Among 11 crystals of space group Fmm2, the aim is a shear modulus of 211.7 GPa (tolerance 6.0 GPa). Candidates are calculated one by one using PET-MAD-S 1.6 in UPET.

Earlier calculations give the volume per atom of each candidate:

| candidate | volume per atom (Å³) |
|---|---|
| Ba4Mg2In2Si3Ge | 30.75 |
| Si3Ge | 21.93 |
| InRh2Ge3 | 16.66 |
| ZrHfTa2Si2 | 17.31 |
| ZnCu2SnSe2S2 | 21.46 |
| Ta4CN3 | 10.94 |
| W2MoSi5Ge | 13.58 |
| Si3Sn | 24.76 |
| K2Na2Pb2PN3 | 23.13 |
| Si9Ge2Sn | 22.83 |
| Al2Ga2Sb3As | 27.51 |

Guided by earlier results for crystals of space group Fmm2, in which the shear modulus is mostly lower where the volume per atom is larger, the search proceeds accordingly.

The first candidate is ZrHfTa2Si2, with a shear modulus of 91.9 GPa. This is too low, so a crystal with a smaller volume per atom follows: W2MoSi5Ge, with 13.58 Å³. It gives 165.1 GPa. A linear estimate from the last two results places the target near a volume per atom of 11.21 Å³. The closest remaining candidate, Ta4CN3 at 10.94 Å³, yields 209.7 GPa. With the target of 211.7 GPa met, this crystal is the one sought, found after three runs.